# Finding a target transverse speed of sound among crystals that contain tantalum

The runs below search 11 crystals that contain tantalum for one whose transverse speed of sound is 2.58 km/s, allowing 0.06 km/s either way. Each run covers one candidate and uses PET-OMAD-S in UPET. Previous calculations provide the mean nearest-neighbour distance of each candidate. They are summarised in the table below.

```
candidate    structure  mean nearest-neighbour distance (Å)
Hf3Ta2N5          C2/m                               2.1995
Hf2TaC3         I4/mmm                               2.2435
TaRuN           P4/nmm                               2.1275
Ta2V2CN           P3m1                               2.0673
TaNbSiGe          Pmm2                               2.6295
Ta3InC           Pm-3m                               2.3239
TaNb3BiAsP2       Pmm2                               2.5758
Zr2TaC2N          P3m1                               2.2448
TaNbC2           P-3m1                               2.2513
TaNb3Bi2P2        Pmm2                               2.6385
TaMo2           I4/mmm                               2.7245
```

Within crystals that contain tantalum, previous results show an opposite trend between the two properties: as the mean nearest-neighbour distance increases, the transverse speed of sound mostly decreases. The next candidate is chosen with this in mind.

For the first candidate, Hf2TaC3, the calculation gives 3.57 km/s. Too high, so the next choice is TaNb3BiAsP2, whose mean nearest-neighbour distance is larger (2.5758 Å). The result is 2.58 km/s. With this result the search is complete. It took two runs in total.